The question was which of 11 crystals of space group P-4m2 had a minimum direct gap of 1.760 eV, within 0.100 eV. The minimum direct gap was calculated for one candidate at a time with PBEsol in Quantum ESPRESSO.

Below, each candidate is listed with its mean nearest-neighbour distance, taken from earlier calculations.

| candidate | mean nearest-neighbour distance (Å) |
|---|---|
| ZnCd2HgTe4 | 2.75 |
| AlBN2 | 1.69 |
| Cd6Te5S | 2.75 |
| GaBN2 | 1.70 |
| Zn6Te5S | 2.56 |
| ZrSnC2 | 2.18 |
| CsYCdN2 | 2.49 |
| Al2Ga2Sb3P | 2.56 |
| Ti2Pt2SiGe | 2.54 |
| Y2TaNbO8 | 2.01 |
| AlGaIn2P4 | 2.42 |

The search was guided by a trend seen earlier for crystals of space group P-4m2: where the mean nearest-neighbour distance was larger, the minimum direct gap was mostly smaller.

For the first candidate, ZnCd2HgTe4, the result was 0.277 eV. Since the value fell short of the target, the next candidate was ZrSnC2, with a smaller mean nearest-neighbour distance of 2.18 Å. Its result was 0.540 eV. A candidate with a smaller mean nearest-neighbour distance was needed because the result was too low. GaBN2, with 1.70 Å, gave 3.469 eV. A linear estimate from the last two results placed the target near a mean nearest-neighbour distance of 1.98 Å. The closest candidate left was Y2TaNbO8, with 2.01 Å, which gave 2.394 eV. After four runs, the search ended without a match. The results so far and the rule that guided the search placed the mean nearest-neighbour distance of the wanted crystal between 2.01 Å and 2.18 Å, but none of the untried candidates fell in that range. The closest result was that of Y2TaNbO8, at 2.394 eV.